### Search over share of Ta replaced by Nb for a given lattice parameter c of TaGaO4 (P2/c)

This part of the data set records a search for the share of Ta replaced by Nb that brings the lattice parameter c of TaGaO4 (P2/c) to 4.942 Å, to within 0.001 Å, using calculations with HSE06 in VASP. Runs can be carried out at 0, 25, 50, 75 and 100 % and at no other settings.

The search begins at 75 %, where the result is 4.949 Å. The value is above the target. Since one run alone does not tell in which direction to go, a second one follows at 100 %, giving 4.942 Å. This is within the tolerance of the target, so the search ended here after two runs.